We seek, among 12 crystals that contain indium, a crystal whose transverse speed of sound equals 2.3 km/s to within 0.1 km/s. Each candidate is computed in turn with r2SCAN in the unnamed plane-wave code. For each candidate, the volume per atom from earlier calculations is shown below.

| candidate | structure | volume per atom (Å³) |
|---|---|---|
| YSc4InN6 | Cm | 12.153 |
| In2SbP | R-3m | 24.371 |
| In2SbP | P-4m2 | 30.239 |
| Sc2InCu3O6 | C2/m | 13.062 |
| ScAl2InO6 | R3 | 9.974 |
| Al3In3Sb2AsP3 | Pmm2 | 26.076 |
| In4Cu4TeSe3S4 | P1 | 23.500 |
| GaInO3 | R3c | 10.991 |
| LiIn2BiSeS | Imm2 | 28.679 |
| InAs | zinc blende | 28.489 |
| Li2In4Bi2Se3S | C2 | 29.370 |
| GaInN2 | P3m1 | 13.450 |

Earlier results for crystals that contain indium indicate that those with a larger volume per atom mostly have a lower transverse speed of sound, which is used to guide the search.

For Al3In3Sb2AsP3, the first candidate, the calculated transverse speed of sound is 2.8 km/s. Since the value is too high, Li2In4Bi2Se3S is tried next, having a larger volume per atom of 29.370 Å³. It yields 1.7 km/s. A straight line through the last two results puts the target at a volume per atom of about 27.573 Å³. Closest among those left is InAs (28.489 Å³), which gives 2.3 km/s. This identifies the crystal sought, which concludes the search.